One candidate at a time, PET-OMAD-S calculations in UPET give the mean nearest-neighbour distance of 13 crystals that contain molybdenum, until one reaches 2.7151 Å within 0.0300 Å.

The mean atomic mass of each candidate is already known and listed below.

```
candidate,structure,mean atomic mass (u)
TiAl4Mo,Amm2,41.96
HfMo5N6,C2/m,61.86
Sr2CaMoO6,I4/m,40.73
ReMoO6,P6/mmm,47.27
TiMoCN,R3m,42.46
TiNbMo2,Cmmm,83.17
Na2MoSiO6,R-3,26.60
TiTaMoSi6,P2,54.81
W5Mo2,Fmmm,158.73
NbVMo2,P2/m,83.94
Zn3MoN4,Pmn2_1,43.51
MoC2,P6_222,39.99
RuMoN2,P3m1,56.26
```

Among crystals that contain molybdenum, a higher mean atomic mass has mostly gone with a larger mean nearest-neighbour distance in earlier results, and the search uses this. For RuMoN2, calculated first, the result is 2.0777 Å. The last value is too low. A higher mean atomic mass points to W5Mo2, at 158.73 u, which gives 2.7204 Å. With a value this close to the target of 2.7151 Å, this crystal is the answer, found after two runs.